## Target effective hole mass among crystals that contain aluminium

The 9 crystals that contain aluminium are searched for an effective hole mass of 3.9 mₑ, within 0.1 mₑ, by calculating one candidate at a time with PBE+D3(BJ) in CP2K 2026.2.

Values of minimum direct gap for the candidates, taken from earlier calculations:

```
candidate   structure  minimum direct gap (eV)
AlGa3O6            Cm                    2.612
Al4Se3S          P3m1                    2.185
AlBP2           P-4m2                    0.719
AlInS3       P6_3/mmc                    1.134
Al5Sb4As          R3m                    0.485
Al3InN4          P3m1                    1.389
AlAgBr2Cl2         Cm                    2.458
Al2AsP             Cm                    1.746
AlGa2As3       P6_3mc                    0.661
```

The choice is guided by earlier results for crystals that contain aluminium: where the minimum direct gap is larger, the effective hole mass is mostly larger as well.

The first candidate is AlAgBr2Cl2, with an effective hole mass of 1.5 mₑ. Too low. Next is AlGa3O6, whose minimum direct gap is larger at 2.612 eV, giving 3.9 mₑ. This crystal meets the target 3.9 mₑ within the tolerance and ends the search after two runs.